This search concerns Ta3NbN4O4 (Cm): which biaxial strain in the (100) plane brings its band gap to 2.478 eV, within 0.003 eV? Each run is a calculation with r2SCAN in GPAW. The available settings are limited to -3, -2, -1 and 0 %, and no runs can be made at other values.

A first run is made at 0 %. It gives 2.386 eV.

Since the first run was made at an extreme setting and returned a value that was too low, the search can continue in one direction only. The next run used −2 % and gave 2.476 eV. The run at −2 % gives 2.476 eV, which meets the target. Two runs were needed in total.